Using GPAW 26.7.0 with HSE06@PBE, we calculate the minimum direct gap of one candidate at a time until one of the 12 crystals that contain antimony comes within 0.200 eV of 4.085 eV. The structures used here had already been relaxed with another method, PBEsol.

Here are the candidates together with their known mean atomic mass.

```
candidate           mean atomic mass (u)
Na3SbSe4 (I-43m)                    63.3
NaSbS3 (R3c)                        48.2
K3SbO3 (I-43m)                      41.0
AlGaSbAs (P3m1)                     73.3
Al3GaSb4 (P3m1)                     79.7
MgSiSb2 (Pna2_1)                    74.0
InAlSb2 (Pmn2_1)                    96.3
BaCaSb4O12 (P-31m)                  47.6
Sb2Se3 (P6_1)                       96.1
InPb2SbO6 (P4/mmm)                  74.7
Li4YSbO6 (C2)                       27.9
Ag3SbS3 (R3c)                       77.4
```

Among crystals that contain antimony, a higher mean atomic mass has mostly gone with a smaller minimum direct gap in earlier results. This tells us where to look first.

Our first calculation is for NaSbS3, with a result of 0.937 eV. That is too low, so we turn to a crystal with a lower mean atomic mass: Li4YSbO6, with 27.9 u. It gives 5.592 eV. A straight line through the last two results puts the target at a mean atomic mass of about 34.5 u. Of the candidates left, K3SbO3 comes nearest, with 41.0 u, and it gives 4.147 eV. That is within the tolerance, so this crystal is the one we wanted.